**Finding the share of I replaced by Br that gives NaI (rock salt) a chosen volume per atom**

We want the volume per atom of NaI (rock salt) to come to 27.565 Å³, within 0.300 Å³, and ask which share of I replaced by Br achieves this. The answer comes from PBEsol calculations in VASP. The choice is restricted to 0, 25, 50, 75 and 100 %, since these are the only settings at which a run can be made.

Our first calculation is made at 0 %. It gives 32.671 Å³. An extreme setting was used first, and it produced a value above what we want. The search can only go one way from there. The next run, with 25 %, gives 31.149 Å³.

A linear estimate from the last two runs puts the target near 84 %. The nearest setting we can use is 75 %, and it gives 27.770 Å³. This meets the tolerance, and no further runs are needed.